**HgSe (zinc blende): mean nearest-neighbour distance against thickness of a film with (110) faces**

The task is to determine the thickness of a film with (110) faces that brings the mean nearest-neighbour distance of HgSe (zinc blende) to 2.605 Å, allowing a deviation of 0.001 Å. Each run is an r2SCAN calculation in VASP. Consider only 4.3, 8.7, 13 and 17.4 Å, since runs at any other setting are not possible here.

A first calculation at 8.7 Å gives 2.600 Å.

Since the value is too low and one run does not fix the direction, a second point is taken at 17.4 Å. It gives 2.611 Å.

We next take 13 Å, between 8.7 Å and 17.4 Å, whose results enclose the target. It gives 2.605 Å.

The tolerance is satisfied, and the search is complete.